We looked for a crystal among 9 crystals that contain ruthenium whose density is 8.7 g/cm³, with a tolerance of 0.2 g/cm³. Each candidate was calculated in turn with PBEsol in VASP.

The table below lists the mean atomic mass of each candidate, which we already know.

| candidate | structure | mean atomic mass (u) |
|---|---|---|
| NiRu5Si3Ge3 | Imm2 | 72.2 |
| Al4Co2PtRu | Cmmm | 65.2 |
| IrRu | P4/mmm | 146.6 |
| LaRu3SiSb | P-6m2 | 98.7 |
| Al8Cu2PtRu | C222 | 53.3 |
| RuWO5 | Amm2 | 52.1 |
| Ru4SiPb3 | R3 | 131.7 |
| NiCu2Ru | I4/mmm | 71.7 |
| La2AlRuO6 | Fm-3m | 50.2 |

To pick candidates, we used a trend from earlier results for crystals that contain ruthenium. There, a higher mean atomic mass mostly comes with a higher density.

First we calculated RuWO5: 6.8 g/cm³. This is too low, so next we tried a crystal with a higher mean atomic mass: NiCu2Ru, whose mean atomic mass is 71.7 u. It gives 10.1 g/cm³. A straight line through the last two results puts the target at a mean atomic mass of about 63.4 u. Of the candidates left, Al4Co2PtRu comes nearest (65.2 u), and it gives 8.7 g/cm³. This matches 8.7 g/cm³ within the tolerance, so the search is over.